This search uses PBEsol in VASP 6.6.1 to find the strain along [0001] under uniaxial stress at which BaInAuAs2 (P3m1) reaches a volume per atom of 27.4 Å³ within 0.1 Å³. The calculations can only be run at the following settings: -3, -1.5, 0, +1.5 and +3 %.

The first run, at 0 %, gives 27.1 Å³.

The result so far is too low. Since stretching a crystal usually gives it more volume, the next setting should lie on the side that corrects this, so we ran +3 %, which gave 27.7 Å³.

Drawing a straight line through the last two results, we expect the target near +1.5 %. We take the closest setting we can, +1.5 %, and get 27.4 Å³.

This meets the target within the tolerance, and the search stops here. All together, three runs were made.